Suppose we need a crystal with an effective hole mass of 0.783 mₑ, within 0.030 mₑ, and we have 14 crystals that contain gallium to choose from. The effective hole mass is calculated with LDA in CP2K, one candidate at a time. The table below lists the minimum direct gap of all candidates, taken from calculations done earlier.

| candidate | structure | minimum direct gap (eV) |
|---|---|---|
| AlGa2In2As5 | Cm | 0.30 |
| Al5GaAs3P3 | P3m1 | 1.51 |
| AlGaO3 | C2/m | 3.66 |
| GaIn3P4 | Amm2 | 0.48 |
| AlGa2InO6 | Cm | 2.28 |
| Al5GaAs2P4 | Cm | 1.50 |
| Ga2BP3 | P3m1 | 0.94 |
| AlGa4N5 | I-4m2 | 2.23 |
| AlGa2InSe6 | Cm | 1.04 |
| Ga2In2AsP3 | Pmm2 | 0.49 |
| Ga4Te2SeS | Pm | 0.56 |
| Ga4AsP3 | R3m | 1.18 |
| Sc2Al2GaN5 | R-3m | 1.46 |
| Ga2NCl | Pmn2_1 | 1.82 |

We can let earlier results guide the search. Among crystals that contain gallium, those with a larger minimum direct gap have mostly also shown a larger effective hole mass. A first calculation for Ga4AsP3 gives 0.174 mₑ. This is too low, so we next try a crystal with a larger minimum direct gap: Ga2NCl, whose minimum direct gap is 1.82 eV. It gives 0.544 mₑ. From a linear estimate based on the last two results, the target lies at a minimum direct gap of about 2.23 eV. Among those left, AlGa4N5 is nearest (2.23 eV) and gives 0.442 mₑ. Contrary to the rule, AlGa4N5 takes us further from the target. Clearly the minimum direct gap alone does not decide the outcome, so we carry on. Since the result is too low, the next candidate should have a larger minimum direct gap. AlGa2InO6, at 2.28 eV, gives 0.760 mₑ. With this result we have found the crystal we were after, and no further calculations are needed. In total, the search for 0.783 mₑ took four runs.